We search 9 crystals that contain gallium for one with a band gap of 0.713 eV to within 0.080 eV. Candidates are calculated one after another using LDA in Quantum ESPRESSO. Prior to these calculations, the structures were relaxed with PBEsol.

The following table gives the mean atomic mass, which is known for all candidates.

| candidate | structure | mean atomic mass (u) |
|---|---|---|
| Sc2AlGaO6 | R3 | 28.3 |
| GaInSbN | P3m1 | 80.1 |
| Ga3SbAs2 | P3m1 | 80.1 |
| GaAl3As4 | Amm2 | 56.3 |
| NaGaTe2 | I4/mcm | 87.0 |
| Al2GaInN4 | I-4 | 36.8 |
| Ga3In2P5 | R3m | 59.4 |
| AlGa2InP4 | Amm2 | 50.6 |
| La2GaPt2As | Imm2 | 135.4 |

Among crystals that contain gallium, a higher mean atomic mass has mostly gone together with a smaller band gap in earlier results, and the choice of candidates is guided by this.

We start with GaAl3As4, which gives 0.972 eV. The result lies above the target. Moving to a higher mean atomic mass, we calculate Ga3In2P5 (mean atomic mass 59.4 u) and find 0.658 eV. With this result, the crystal sought has been found, after two runs in total.